Zr2Hf2C3N (R-3m): biaxial strain in the (0001) plane required for a given density

The biaxial strain in the (0001) plane is sought at which the density of Zr2Hf2C3N (R-3m) comes to 10.101 g/cm³, within 0.010 g/cm³. The density is calculated with PBEsol in VASP 6.6.1. Only the settings -1, -0.5, 0, +0.5 and +1 % are available for calculation.

First result, at 0 %, is 9.955 g/cm³. The value is too low. Given that stretching a crystal usually lowers its density, the appropriate next setting is -1 %. The run with -1 % gives 10.102 g/cm³.

The result lies within the tolerance around the target 10.101 g/cm³. The search stops after two runs. Interpolating between the runs gives about -0.993 % for exactly 10.101 g/cm³.